Problem: determine the share of Ge replaced by Ga that gives SiGe2C (Cm) a lattice parameter a of 12.1991 Å ± 0.0100 Å. Method: PBEsol, as run in VASP. Only the settings 0, 6.25, 12.5 and 25 % can be computed.

A first calculation at 25 % gives 12.4536 Å.

An extreme setting was used first, and the value it produced is above the target. Because no setting lies further out, the search proceeds inward to 12.5 %, which gives 12.2772 Å.

The last two results, joined by a straight line, meet the target at about 7.0 %. At 6.25 %, the available setting closest to this, the result is 12.2204 Å.

Continuing in the same direction, the next run is at 0 %, giving 12.1954 Å.

Since this value is within the tolerance, no further run is needed. In total, the search took four runs.